Looking through crystals that contain arsenic for a wanted mean nearest-neighbour distance

Candidates: 13 crystals that contain arsenic. Wanted: a mean nearest-neighbour distance of 2.2516 Å, allowing 0.0200 Å. Each is calculated in turn with MACE-MPA-0 in MACE 0.3.16.

The mean atomic mass of each candidate is already known:

| candidate | mean atomic mass (u) |
|---|---|
| AlGaIn4As6 (Cm) | 84 |
| Al3GaInAs2P3 (Pm) | 51 |
| EuCd2As2 (P-3m1) | 105 |
| TbGaAs (P-6m2) | 101 |
| Cd6Sb3As (R-3m) | 111 |
| Ga4AsP3 (Pmm2) | 56 |
| Mn3Co3AsP2 (P-62m) | 53 |
| BaRu2As2 (I4/mmm) | 98 |
| In6As5N (P3m1) | 90 |
| GaAs (NiAs type) | 72 |
| Al3SbAsP (Pmm2) | 51 |
| WMoSbAsP2 (Cm) | 90 |
| Al5AsP3N (R3m) | 32 |

In earlier results for crystals that contain arsenic, a larger mean nearest-neighbour distance was mostly found together with a higher mean atomic mass. This steers the choice.

Run 1: Mn3Co3AsP2, with a mean nearest-neighbour distance of 2.3025 Å.

Going to a lower mean atomic mass because the value is too high: Al3GaInAs2P3, mean atomic mass 51 u, result 2.4305 Å.

The result for Al3GaInAs2P3 runs counter to the rule and away from the target, which shows the mean atomic mass is not all that matters. The search goes on. Since the last result is too high, tried Al5AsP3N (a lower mean atomic mass, 32 u) and got 2.2436 Å.

This is the crystal sought (target 2.2516 Å). Search stopped after three runs.